The aim is to find the biaxial strain in the (11-20) plane at which Ru4Si3Ge (R3) has a density of 8.691 g/cm³, to within 0.020 g/cm³. Runs are made with PBEsol in the unnamed plane-wave code. Only the following settings can be run: 0, +1.2, +2.4 and +3.6 %.

We start at +3.6 % and obtain 8.432 g/cm³. So far the result is too low. From physics we know that stretching a crystal usually lowers its density. Following that, the next run is at +2.4 %, which gives 8.563 g/cm³. Drawing a straight line through the last two points puts the target near +1.2 %. We run at +1.2 %, the closest setting, and get 8.695 g/cm³. This is within the tolerance, so the search stops here.